## Si5Ge (Imm2): matching a target minimum optical phonon frequency through the pressure

Our goal was a minimum optical phonon frequency of 106.06 cm⁻¹, within 0.70 cm⁻¹, for Si5Ge (Imm2). The question was which pressure gave this, and we found out by calculation with LDA in CP2K. We could only run calculations at 0, 2, 4, 6 and 8 GPa, so we limited the search to these settings.

We started at 0 GPa and got 118.79 cm⁻¹. We had started at one end of the range, and the result there was already too high. Because no setting lay further out on that side, the search could only continue in the other direction. The next run used 4 GPa and returned 112.69 cm⁻¹. A linear estimate from the last two runs put the target near 8.3 GPa. We used 8 GPa, the closest setting we could take, and obtained 105.68 cm⁻¹. Since this was close enough to the target of 106.06 cm⁻¹, no further runs were needed.